# Searching over the biaxial strain in the (001) plane for a chosen effective electron mass of FeAsS (P2_1/c)

Here the goal is an effective electron mass of 2.5 mₑ for FeAsS (P2_1/c), within 0.1 mₑ, and the setting to vary is biaxial strain in the (001) plane. All runs use PBEsol in VASP 6.6.1. Settings other than -2.25, -1.5, -0.75 and 0 % could not be run, so only those values are covered.

First try: 0 %, which gives 2.7 mₑ.

With the first run at the end of the range already too high, the search could only move one way. Running −0.75 % gave 2.5 mₑ.

That is within tolerance of the target, so the search stops here.